Goal: among 12 crystals that contain hafnium, find one whose formation energy is -1.7804 eV/atom within 0.1000 eV/atom. Method: SevenNet-l3i5 calculations in SevenNet 0.13.0, one candidate after another. For every candidate, the mean atomic mass is already known. It is listed in the table below.

```
candidate      structure  mean atomic mass (u)
Hf2Si3GeN8            Cm                    45
Zr2Hf2Ni7Ge6        Fmmm                    82
HfTiCr2N4           P2/m                    48
HfWC                P3m1                   125
HfNbCo4Mo2Si4         Pm                    68
HfTiO4            I4_1/a                    48
CsHf2InO6         P4/mmm                    70
Hf2In3Au3           Amm2                   162
Hf6BiSb            P-6m2                   175
ZrHf3N4            Pm-3m                    85
Hf3SnO8               P2                    65
HfTiTa2O8           Cmmm                    60
```

Among crystals that contain hafnium, a higher mean atomic mass mostly goes with a higher formation energy, as earlier results show. We use this to choose among the candidates. First, Hf2In3Au3 is calculated. The result is a formation energy of -0.2306 eV/atom. The value exceeds the target, so a crystal with a lower mean atomic mass comes next. For ZrHf3N4, with 85 u, the result is -1.7725 eV/atom. This matches the target of -1.7804 eV/atom within the tolerance, so this crystal is the one we are looking for.